# Screening crystals that contain gallium by band gap

Among 14 crystals that contain gallium, we look for a band gap of 1.88 eV with a tolerance of 0.10 eV. The band gap of each candidate is calculated with G0W0@PBE in VASP, one at a time. The structures used here are not relaxed with the same method. They were relaxed earlier with PBEsol.

For every candidate, the mean atomic mass is already known. It is listed in the table below.

\begin{tabular}{lrr}
\hline
candidate & structure & mean atomic mass (u) \\
\hline
GaAlAs2 & Pmc2\_1 & 61.64 \\
GaIn3S4 & Pm & 67.80 \\
Y2GaInO6 & P-6m2 & 45.83 \\
AlGa2InAs2P2 & Pm & 61.63 \\
AlGa2P3 & I-4m2 & 43.23 \\
Ga3InO6 & Cm & 42.00 \\
Al2GaBSb4 & Pmm2 & 77.69 \\
Al2Ga4AsP5 & Pmm2 & 46.89 \\
Li4AlGa3C4 & P-43m & 26.00 \\
GaP & R-3m & 50.35 \\
AlGaIn2As4 & Cm & 78.25 \\
AlGa2As3 & I-4m2 & 65.20 \\
NaGaSe2 & I4/mcm & 62.66 \\
YGaN2 & R3m & 46.66 \\
\hline
\end{tabular}

Earlier results for crystals that contain gallium show that those with a higher mean atomic mass mostly have a smaller band gap. This rule guides the choice of the next candidate.

We start with NaGaSe2, which gives 2.71 eV.

The result is above the target. The next choice is a crystal with a higher mean atomic mass: Al2GaBSb4, at 77.69 u. It gives 0.56 eV.

Linear estimate from the last two results: mean atomic mass about 68.46 u. The nearest remaining candidate, GaIn3S4 at 67.80 u, gives 1.84 eV.

The result lies within the tolerance around the target, which makes this crystal the answer to the search.